## Target longitudinal speed of sound: a search through crystals that contain aluminium

Target: a longitudinal speed of sound of 5.027 km/s, within 0.100 km/s. Candidates: 9 crystals that contain aluminium. Each is calculated in turn with PET-MAD-S 1.6 in UPET 0.3.1. The mean nearest-neighbour distance of each candidate is known from earlier calculations. The values are listed below.

| candidate | structure | mean nearest-neighbour distance (Å) |
|---|---|---|
| Zr6AlSiC4 | P-6m2 | 2.405 |
| Al2In2SbAs3 | Pmm2 | 2.548 |
| BaAlSn | P-6m2 | 3.037 |
| Nb6AlGa | P-4m2 | 2.662 |
| Al4RuOs | Pmc2_1 | 2.579 |
| BaAlGe | P-6m2 | 2.878 |
| AlAgW2O8 | C2/c | 1.872 |
| Li2AlGaTe4 | I-4 | 2.661 |
| Al7GaP4N4 | P1 | 2.029 |

Earlier results for crystals that contain aluminium show a trend. Those with a larger mean nearest-neighbour distance mostly have a lower longitudinal speed of sound. This guides the choice of candidates.

First, AlAgW2O8 is tried. Its longitudinal speed of sound is 5.216 km/s.

Since the value is too high, Al7GaP4N4 follows. Its mean nearest-neighbour distance of 2.029 Å is larger. The calculation gives 8.663 km/s.

The rule of thumb fails for Al7GaP4N4. Its result lies further from the target. Other factors besides the mean nearest-neighbour distance matter. Since the value is too high, BaAlGe follows. Its mean nearest-neighbour distance of 2.878 Å is larger. The calculation gives 4.620 km/s.

The target should lie near a mean nearest-neighbour distance of 2.793 Å, by a straight line through the last two results. Nb6AlGa has 2.662 Å, the nearest value left. The calculation gives 5.090 km/s.

Its value meets the target of 5.027 km/s within the tolerance. The search stops with this crystal.